**Finding a suitable formation energy among crystals of four elements**

The aim is to find, among 12 crystals of four elements, a crystal with a formation energy of −1.360 eV/atom, allowing 0.080 eV/atom. Calculations with PBE in CP2K are done for one candidate after another. Each candidate's mean nearest-neighbour distance is known from earlier calculations. These values are shown below.

```
candidate,structure,mean nearest-neighbour distance (Å)
ScGaBN3,P3m1,1.797
MnZn5Te4Se2,Cm,2.569
Ni3PdPt2Si2,Pm,2.401
ZrPbSbN,P3m1,2.487
AlGa7Sb2As6,R3,2.502
Sc2ZrAs2S2,Pmmm,2.623
Sc3AlInN5,C2/m,2.175
VWCO,R3m,2.070
YAl2InO6,R32,1.966
YTaSiGe,Pc,2.623
TaNb2CN2,Pm,2.108
MgSi2SnO7,C2,1.721
```

For crystals of four elements, earlier results indicate that the formation energy is mostly higher where the mean nearest-neighbour distance is larger. This relation helps in choosing which candidate to try.

For MnZn5Te4Se2, the first candidate, the calculated formation energy is −0.594 eV/atom. As the value is too high, the next candidate should have a smaller mean nearest-neighbour distance. For Sc3AlInN5, with 2.175 Å, the calculation gives −1.307 eV/atom. That crystal meets the target within the tolerance, so the search concludes here, having taken two runs.